We want the lattice parameter c of Ba2TiSnO6 (P4/mmm) to be 7.9405 Å, within 0.0070 Å, and vary the pressure to get there. The calculations use PBEsol in ABINIT 10.8.3. Only the following settings can be run: 0, 2.5, 5 and 10 GPa.

Starting at 0 GPa, the value comes out as 8.0808 Å. So far the result is too high. From physics we know that pressure usually shortens the lattice parameters. Following that, the next run is at 2.5 GPa, which gives 8.0421 Å. A linear estimate through the two latest runs points to about 9.1 GPa. Taking the nearest setting, 10 GPa, we obtain 7.9403 Å. The result falls within the tolerance. No further runs are needed.